# A search among films that contain sulfur for a chosen electron affinity

Calculations in SIESTA with LDA give the electron affinity of one candidate at a time. The search covers 10 films that contain sulfur. The target is 4.360 eV, within 0.060 eV. Structure relaxation was done separately, with r2SCAN.

From earlier calculations, we already have the band gap for each candidate:

| candidate | crystal structure | film | band gap (eV) |
|---|---|---|---|
| Mg2SeS(110) | P4/mmm | 5.3 Å | 2.7 |
| ZnCdSeS(010) | Pmc2_1 | 14.1 Å | 1.4 |
| CdHgSeS(11-20) | P3m1 | 6.4 Å | 1.7 |
| Li3AlGa2Se3S3(010) | Cm | 11.0 Å | 2.0 |
| CsAg3S2(100) | C2/m | 14.6 Å | 0.5 |
| Ag2SO4(010) | Fddd | 11.3 Å | 1.2 |
| Cd5Se2S3(100) | I-4m2 | 8.4 Å | 1.5 |
| CuAsS(100) | Pnma | 11.3 Å | 0.2 |
| Sr2SeS(110) | P4/mmm | 9.3 Å | 2.5 |
| Na3SbS4(001) | I-43m | 10.7 Å | 2.0 |

We can use a trend here. Earlier results for films that contain sulfur show that the electron affinity is mostly smaller where the band gap is larger. This points to the next candidate.

Candidate one is Ag2SO4(010). Its calculated electron affinity is 5.113 eV.

Too high. We move to a larger band gap and pick CdHgSeS(11-20) (1.7 eV). The result is 4.368 eV.

The result matches 4.360 eV within the tolerance. The search among the crystals stops here.